Screening crystals that contain barium for a target band gap

Using PBE in VASP, candidates from 15 crystals that contain barium are calculated one after another to find a band gap of 6.26 eV, within 0.10 eV.

Listed below is the formation energy of every candidate, as obtained in earlier calculations.

| candidate | formation energy (eV/atom) |
|---|---|
| K2Ba3Ca3 (R3m) | 0.13 |
| Ba3Zr2HfO9 (P-3m1) | -3.35 |
| BaZrHfPbO6 (Pmmm) | -2.92 |
| Ba2Hf2N3F3 (P4mm) | -2.18 |
| BaTaInSi2 (Cmmm) | -0.03 |
| Ba4Nb2O9 (P-3m1) | -2.90 |
| BaCaLuAsO6 (P4/nmm) | -2.58 |
| BaYO3 (Imma) | -2.75 |
| BaHfS3 (cubic perovskite) | -1.83 |
| BaCoSnS4 (I-4) | -0.75 |
| BaTeCNCl (P2_1/m) | -0.94 |
| BaTiSi3O9 (P-6c2) | -2.95 |
| BaMgZrHfO6 (Pmmm) | -2.95 |
| Ba2Hf2H3N3 (P-4m2) | -0.92 |
| BaSrF4 (Imma) | -3.89 |

Earlier results for crystals that contain barium show that those with a higher formation energy mostly have a smaller band gap, and this guides the choice.

The first candidate is BaTiSi3O9, with a band gap of 3.12 eV.

The value lies below the target, so the search turns to a lower formation energy and takes BaSrF4, at -3.89 eV/atom. This gives 6.31 eV.

Thus the crystal being looked for is found after two runs.